WTe2 (P6_3/mmc): the number of layers required for a specified band gap

The aim was to find the number of layers at which the band gap of WTe2 (P6_3/mmc) reached 0.882 eV within 0.010 eV. This was determined from rev-vdW-DF2 calculations in VASP. The grid of settings comprised 1, 2, 3 and 4 layers only.

A first calculation was made at 1 layer and gave 1.123 eV.

A value that was too high came from the first run, which used an extreme setting. The remaining settings all lay on one side, so 2 layers was taken next, with a result of 1.021 eV.

The value had moved towards the target without reaching it, so the search continued in the same direction at 4 layers, giving 0.884 eV.

This agreed with the target of 0.882 eV within the tolerance, and no more runs were needed after three runs.